### Finding the pressure that gives ZnSiAs2 (I-42d) a chosen change in volume per atom

Target: a change in volume per atom of -1.790 % ± 0.090 % for ZnSiAs2 (I-42d). Setting varied: pressure. Method: r2SCAN, run in the unnamed plane-wave code. The accessible settings are limited to 0.5, 1, 1.5 and 2 GPa.

Starting at 2 GPa, the result is -2.425 %. An extreme setting was tried first, and its value is too low. The search therefore moves to the remaining side, starting with 1 GPa, which yields -1.250 %. A straight line through the last two runs reaches the target at about 1.46 GPa. The nearest available setting is 1.5 GPa, which gives -1.847 %. This matches the target of -1.790 % within the tolerance, so the search ends after three runs.